Calculations with WC in SIESTA 5.4.2 were used to find the strain along [110] under uniaxial stress at which the maximum zone-centre phonon frequency without LO shift of NbP (I4_1md) came to 398 cm⁻¹, to within 2 cm⁻¹. Runs were available for -3, -2, -1 and 0 %, and only for these.

The search began at 0 %, which gave 392 cm⁻¹.
The first run used a setting at one end of the range and gave a value that was too low. The search therefore moved to the only side left and tried −1 %, which gave 393 cm⁻¹.
The direction was right but the target was not yet reached, so a run at −3 % followed, giving 403 cm⁻¹.
A straight line through the last two runs reached the target at about −2.0 %. The nearest available setting was −2 %, which gave 395 cm⁻¹.
No setting met the tolerance. The target of 398 cm⁻¹ lay between the results for the neighbouring settings −3 % and −2 %, but neither was close enough. The closest was −2 %, with 395 cm⁻¹, and a straight line between the two results reached the target at about −2.4 %.